**Screening crystals of space group Pmma for a specified formation energy**

Sought: one of 10 crystals of space group Pmma with a formation energy of -2.672 eV/atom, within 0.100 eV/atom. Candidates are calculated one at a time with PBEsol in VASP 6.6.1.

The mean atomic mass of each candidate is already known:

```
candidate  mean atomic mass (u)
FeNi2Pt                    92.1
TiIn                       81.3
NiAu3Sn4                  140.6
Sr2ZrHfO6                  54.1
ZrHfTa2W2                 166.5
TiIr                      120.0
AlMoN2                     37.7
InAg3O2                    78.4
KNaNb2O6                   34.4
Pd2SiGe                    78.4
```

For crystals of space group Pmma, earlier results link a higher mean atomic mass to a higher formation energy in most cases. The choice follows this rule.

For ZrHfTa2W2, the first candidate, the formation energy is -0.069 eV/atom.

Too high. Next is a crystal with a lower mean atomic mass: InAg3O2, at 78.4 u. It gives -0.174 eV/atom.

The value lies above the target, so KNaNb2O6 is chosen for its lower mean atomic mass, 34.4 u. It yields -2.613 eV/atom.

The result is within the tolerance. This crystal is the one sought, found after three runs.